# Films that contain fluorine screened for a wanted surface energy

Which of 14 films that contain fluorine has a surface energy of 0.53 J/m², within 0.02 J/m²? We calculated the surface energy with SevenNet-l3i5 in SevenNet, one candidate at a time.

Earlier calculations give the mean nearest-neighbour distance of every candidate. These values are listed below.

```
candidate,crystal structure,film,mean nearest-neighbour distance (Å)
MgZnF4(100),P-42_1m,4.7 Å,1.96
Rb2NaCoF6(110),Fm-3m,6.1 Å,2.09
CsRbGeF6(110),F-43m,12.7 Å,2.10
SrMgF4(010),Cmc2_1,14.7 Å,2.07
Cs2YAgF6(110),Fm-3m,10.0 Å,2.39
Pb2ClOF(110),Cmme,10.6 Å,2.41
Rb2SnF6(10-10),P-3m1,10.7 Å,2.21
MgF2(110),rutile,9.8 Å,1.97
Cs3AlF6(110),Fm-3m,9.8 Å,2.19
KNaF2(11-20),R-3m,7.0 Å,2.33
CaF2(010),Pnma,7.1 Å,2.27
BaClF(100),P4/nmm,10.9 Å,2.80
KCaCO3F(11-20),P-6m2,12.9 Å,1.78
NaMgF3(100),Pnma,11.0 Å,2.03
```

For films that contain fluorine, earlier results show that the surface energy is mostly lower where the mean nearest-neighbour distance is larger. The search made use of this. Cs3AlF6(110) was calculated first. It gives 0.30 J/m². To raise the result, we chose MgZnF4(100), whose mean nearest-neighbour distance is smaller (1.96 Å). This gives 0.54 J/m². This crystal meets the target of 0.53 J/m², and the search ends.